A minimum direct gap of 3.19 eV, within 0.06 eV, is wanted from one of 8 crystals that contain sulfur. Calculations with HSE06+D3(BJ) in the unnamed plane-wave code test the candidates one after another. All crystal structures had been relaxed with PBEsol before these calculations. The candidates and their known mean atomic mass are as follows.

| candidate | mean atomic mass (u) |
|---|---|
| ZnBeS2 (R3m) | 35 |
| Cd6SeS5 (P-4m2) | 76 |
| InS (Pnnm) | 73 |
| Zn6SeS5 (P-4m2) | 53 |
| Cd4HgS5 (Imm2) | 81 |
| Hg6SeS5 (P-4m2) | 120 |
| TiCdCu2S4 (I-42m) | 52 |
| Zn2GaCuS4 (I-42m) | 49 |

A guide for crystals that contain sulfur: when the mean atomic mass is higher, the minimum direct gap is mostly smaller. Earlier results show this.

We start with ZnBeS2, which gives 4.58 eV. That is too high. So we take a crystal with a higher mean atomic mass: InS, at 73 u. It gives 2.31 eV. Assuming a straight line through the last two results, the target lies at a mean atomic mass of about 58 u. We pick Zn6SeS5, whose mean atomic mass of 53 u is closest, and get 3.17 eV. That matches the target of 3.19 eV. The search ends here.